At which biaxial strain in the (11-20) plane does the density of La2SO2 (P-3m1) reach 5.63 g/cm³, within 0.01 g/cm³? Calculations with PET-OMat-S in UPET answer this. Calculations can be done at -1.2, 0, +1.2 and +2.4 % and at no other setting.

The first run, at 0 %, gives 5.71 g/cm³.
It is known that stretching a crystal usually lowers its density. With the current value too high, the search continues at +1.2 %, which yields 5.63 g/cm³.
With this value the target of 5.63 g/cm³ is met, and no further run is needed.